## Screening crystals that contain lanthanum for minimum direct gap

The aim is a crystal among 10 crystals that contain lanthanum whose minimum direct gap is 5.153 eV, within 0.200 eV. The minimum direct gap is obtained with r2SCAN in the unnamed plane-wave code for one candidate after another.

The table lists the mean nearest-neighbour distance of each candidate from earlier calculations.

```
candidate     structure  mean nearest-neighbour distance (Å)
LaGa2Ag3O6         C2/m                                 2.07
Ba2LaSbO6         Fm-3m                                 2.24
La3Ge2N3O4        I-4m2                                 2.14
LaN            wurtzite                                 2.44
LaAgO2         I4_1/amd                                 2.42
La2O3              R-3c                                 2.40
La2BeSb2Se        P-6m2                                 2.73
La2AlInO6           R-3                                 2.03
Cs3La3Si2Br4         Cc                                 3.14
LaAs2            P2_1/c                                 2.67
```

Earlier results for crystals that contain lanthanum show that those with a larger mean nearest-neighbour distance mostly have a smaller minimum direct gap. This trend guided the choice of candidates.

First, LaAs2 is calculated: 0.966 eV. This is too low, so a crystal with a smaller mean nearest-neighbour distance is next: La2AlInO6, at 2.03 Å. It gives 5.044 eV. This is the crystal sought. The search took two runs.